### Searching point defects in crystals that contain arsenic for a given change in volume per atom

This search looks for a crystal with a change in volume per atom of 1.74 %, within 0.10 %, among 14 point defects in crystals that contain arsenic. The change in volume per atom is calculated with MACE-MPA-0 in MACE 0.3.16, one candidate at a time.

For each candidate, the distance to the site's neighbours is already known from earlier calculations. The table shows these values.

\begin{tabular}{lrrr}
\hline
candidate & crystal structure & defect & mean distance to neighbours (Å) \\
\hline
In3AsP2 & P3m1 & 25\% Ge & 2.66 \\
Al4SbAs2P & Pmm2 & S-doped, cell of 32 atoms & 2.48 \\
Cu2AuAsS4 & P-42m & Mg-doped, cell of 32 atoms & 2.46 \\
Ga5InAs6 & Pm & Ge-doped, cell of 48 atoms & 2.45 \\
Al3GaAs2P2 & Pm & Si-doped, cell of 32 atoms & 2.35 \\
SrAl2InAs & P3m1 & P-doped, cell of 30 atoms & 2.59 \\
Al2AsP & R3m & Zn-doped, +4.5\% biaxial strain in the (0001) plane, cell of 28 atoms & 2.52 \\
AlInAsP & Pmn2\_1 & 12.5\% Sn & 2.60 \\
ZnSnAs2 & I-42d & Se-doped, cell of 32 atoms & 2.68 \\
Ti4Co4SbAs3 & P-43m & Ta-doped, cell of 24 atoms & 2.48 \\
Ga5Sb2As3 & R3m & Te-doped, cell of 30 atoms & 2.76 \\
AlGaSbAs & P3m1 & Cd-doped, cell of 36 atoms & 2.74 \\
Fe2As & P4/nmm & 25\% Ge & 2.50 \\
CdGeAs2 & I-42d & Se-doped, cell of 32 atoms & 2.69 \\
\hline
\end{tabular}

Earlier results cover point defects in crystals that contain arsenic. They show that a larger distance to the site's neighbours mostly comes with a larger change in volume per atom. The workflow uses this to pick candidates.

Candidate one is Zn-doped Al2AsP. It yields 0.48 %.

The result lies below the target. The search moves to a larger distance to the site's neighbours. The next candidate is Se-doped CdGeAs2, with 2.69 Å. It yields 0.56 %.

This result is too low. The next candidate therefore has a larger distance to the site's neighbours. It is Te-doped Ga5Sb2As3, with a distance to the site's neighbours of 2.76 Å. Its result is 1.69 %.

The target of 1.74 % is met by this crystal. The search stops after three runs.